**Screening crystals that contain tungsten by density of states near the Fermi level**

Here the goal is a density of states near the Fermi level of 0.77 states/eV per atom, to within 0.02 states/eV per atom, among 12 crystals that contain tungsten. I did the calculations one by one with PBE in VASP 6.6.1.

I collected the volume per atom of the candidates from earlier calculations in this table:

```
candidate  structure  volume per atom (Å³)
WMoSe6        P4/mmm                 30.27
NbWSi4          C2/m                 14.21
TiNbW2Si4       Pmm2                 15.27
NbW2CN2           Pm                 11.30
Ta3NbWMo3       Cmm2                 16.92
KNbZnWO6       F-43m                 12.58
CrAgWS4         P2/m                 20.49
TaAlW4Mo2     P4/mmm                 16.15
HfTa2WSi4         Pm                 15.62
WN              C2/m                 11.92
Zr2TaAlW4     P4/mmm                 17.64
Ti4WC5          R-3m                 10.23
```

Earlier results for crystals that contain tungsten suggest that the density of states near the Fermi level is mostly higher when the volume per atom is larger. That guided my choice.

For KNbZnWO6, my first candidate, the density of states near the Fermi level is 0.31 states/eV per atom. To bring the value up, CrAgWS4 is chosen for its larger volume per atom (20.49 Å³). Result: 0.31 states/eV per atom. The value is too low, so WMoSe6 is tried next for its larger volume per atom of 30.27 Å³. It gives 0.78 states/eV per atom. This is the one, and the search ends here.